Search among crystals that contain sodium by volume per atom

Calculations with MACE-MPA-0 in MACE 0.3.16, done for one candidate at a time, are used to find which of 13 crystals that contain sodium has a volume per atom of 14.39 Å³, within 0.70 Å³. For each candidate, the table gives the known mean atomic mass.

```
candidate,structure,mean atomic mass (u)
Na2Mg2SbP,Cm,41.22
NaLi6BiO6,R-3m,26.40
NaSnBi2,P4/mmm,139.91
Na4SnO3,Cc,32.33
Na4H3F,P4/mmm,14.25
NaAgO,R3m,48.95
Na3Zr3In2C2,P-4m2,59.63
NaInS2,R-3m,50.48
Na2TaNbO6,R-3,41.58
NaSc2AuO4,C2/m,46.73
Cs2NaMoF6,Fm-3m,49.87
Na2SnO3,C2/c,35.45
NaNbO3,R-3,32.78
```

Earlier results for crystals that contain sodium show that those with a higher mean atomic mass mostly also have a larger volume per atom. This guides the choice of candidates.

First comes NaSnBi2, whose volume per atom comes out as 29.52 Å³.

Too high. Moving to a lower mean atomic mass, the next choice is Na3Zr3In2C2 (59.63 u), which yields 20.19 Å³.

This is too high, so a crystal with a lower mean atomic mass comes next: Na4SnO3, whose mean atomic mass is 32.33 u. It gives 17.35 Å³.

Since the result is too high, the next candidate has a lower mean atomic mass. Na4H3F, with 14.25 u, gives 13.71 Å³.

With this crystal found, the search is complete after four runs.